For MgZnO2 (Cmmm), the aim was to find the biaxial strain in the (001) plane at which the density came to 4.11 g/cm³, to within 0.01 g/cm³. This was done by calculations with PET-OMAD-S, using UPET. Only the settings -1.6, -0.8, 0, +0.8 and +1.6 % were open to calculation.

A first run was made at 0 %. It gave 4.08 g/cm³. Because stretching a crystal usually lowers its density, and the value up to this point was too low, -0.8 % was taken as the next setting. It yielded 4.11 g/cm³. The result was therefore close enough to the target of 4.11 g/cm³, and no further runs were made.